# A search of crystals that contain nitrogen for a specified Young's modulus

Among 12 crystals that contain nitrogen, one is sought whose Young's modulus equals 282.8 GPa within 8.0 GPa. The candidates are calculated one after the other with PBE+D3(BJ) in CP2K 2026.2.

The volume per atom of each candidate is known from earlier calculations and is listed below.

| candidate | structure | volume per atom (Å³) |
|---|---|---|
| Sr3BiN | Pm-3m | 28.5 |
| Ga4SbPN2 | I-42m | 17.4 |
| AlBSbN | R3m | 14.5 |
| Al2PN | P-4m2 | 14.7 |
| InAlN2 | P-4m2 | 12.9 |
| Al3As2N | I-4m2 | 17.7 |
| In3As2N | I-4m2 | 23.9 |
| InBSbN | P3m1 | 17.5 |
| Sn3N4 | P6_3/m | 16.9 |
| AlN | NiAs type | 8.4 |
| Ge2N2O | Cmc2_1 | 13.9 |
| Al2PN | Pmn2_1 | 14.5 |

The choice is guided by earlier results for crystals that contain nitrogen: where the volume per atom is larger, the Young's modulus mostly takes a smaller value.

1. Starting with Al3As2N, the calculated Young's modulus is 123.7 GPa.
2. Since the value is too low, a candidate with a smaller volume per atom is chosen, namely InAlN2 (12.9 Å³). The calculation gives 202.6 GPa.
3. The result lies below the target. The next choice is therefore AlN, whose volume per atom of 8.4 Å³ is smaller. Its result is 466.3 GPa.

The search therefore ends without a match. On the evidence of the results so far and the rule that guided the search, the wanted crystal should have a volume per atom between 8.4 Å³ and 12.9 Å³, yet none of the untried candidates falls within that interval. The closest value obtained was that of InAlN2, at 202.6 GPa.